Among 10 crystals of four elements, we look for a crystal whose mean nearest-neighbour distance equals 2.21 Å within 0.02 Å. Each candidate is calculated in turn with MACE-MPA-0 in MACE 0.3.16.

The table below lists the mean atomic mass of each candidate, which is known beforehand.

```
candidate,structure,mean atomic mass (u)
Ga3In2As3P2,Cm,72.55
ZrHf2GeSe8,R3m,96.05
HfTi3Si6Ge2,P2,52.99
ZrSn2Pb3O9,P-3m1,72.95
Al2In3Sb3As2,Imm2,91.35
Ga3InAs2P2,Cm,66.97
Mg2ZnGeO4,P4/mmm,31.33
Zn4AlInO7,P6_3/mmc,39.64
CoNi2RuSi8,P4mm,41.84
Ba2TlCuO5,P4/mmm,69.18
```

We rely on earlier results for crystals of four elements, in which a higher mean atomic mass mostly accompanies a larger mean nearest-neighbour distance, to select among the candidates.

A first calculation for Ga3In2As3P2 gives 2.47 Å. This is too high, so we turn to a crystal with a lower mean atomic mass: CoNi2RuSi8, with 41.84 u, gives 2.34 Å. Being above the target, this points to a crystal with a lower mean atomic mass, and Mg2ZnGeO4, at 31.33 u, yields 2.20 Å. The result identifies this crystal as the one sought.